At which pressure does the volume per atom of Ba3ZnP2O (P4/mmm) reach 28.34 Å³, within 0.10 Å³? To answer this, calculations with HSE06 in the unnamed code are run at several settings. Runs can be made at 0, 1.5, 3 and 4.5 GPa, but not at values in between or beyond these.

At 1.5 GPa, the initial run gives a value of 30.16 Å³.

The result up to this point is too high. It is known that pressure lowers the volume per atom, so the setting has to be shifted accordingly, and with 3 GPa the calculation gives 29.19 Å³.

If the last two results are joined by a straight line, the target falls at about 4.3 GPa. The closest setting on offer is 4.5 GPa, which gives 28.37 Å³.

Since this is within the tolerance, no further runs are needed, and the search ends after three runs.